## Screening crystals of space group I422 for a prescribed elastic constant C11

Which of the 10 crystals of space group I422 has an elastic constant C11 of 108 GPa? A result within 4 GPa is accepted, and the elastic constant C11 is obtained for each candidate separately from MACE-MPA-0 calculations in MACE 0.3.16. Earlier calculations provide the volume per atom for every candidate, as given in the following table.

| candidate | volume per atom (Å³) |
|---|---|
| Zr4CoCu | 18.83 |
| ScNbSn4 | 23.72 |
| Al4CuAg | 16.44 |
| Al4NiPt | 15.21 |
| In4CuPd | 20.49 |
| Zr4CoAg | 20.02 |
| AgAuPb4 | 26.88 |
| Cr4BC | 8.94 |
| Zr4CoAu | 20.04 |
| MnFeGe4 | 15.04 |

Among crystals of space group I422, a larger volume per atom has mostly been found to go with a lower elastic constant C11. The choice of candidates is guided accordingly.

Zr4CoCu is calculated first. The result is 143 GPa.

Since the result exceeds the target, the next candidate should have a larger volume per atom. Zr4CoAg is chosen (20.02 Å³), and 132 GPa is obtained.

From a linear estimate based on the last two results, the target should be met at a volume per atom near 22.62 Å³. The closest candidate left is ScNbSn4, with 23.72 Å³, for which 106 GPa is obtained.

This result is within the tolerance of the target, so the search among the crystals is complete.